This search asks which share of Ni replaced by Au gives MnNiGe (P6_3/mmc) a distance to the site's neighbours of 2.9192 Å, with a tolerance of 0.0200 Å. The answer comes from a series of calculations with MACE-MPA-0 in MACE. Only 0, 8.33, 16.67 and 25 % are available as settings for the runs, and any answer must be chosen from among them.

To get started, we calculate at 16.67 % and obtain 2.7336 Å. That lies below the target, and one run alone cannot tell us the direction. A second run at 25 % gives 2.9263 Å. The result lies within the tolerance, which means the search is finished. Reaching 2.9192 Å took two runs. Between the runs, the value would pass through exactly 2.9192 Å at about 24.69 %, according to interpolation.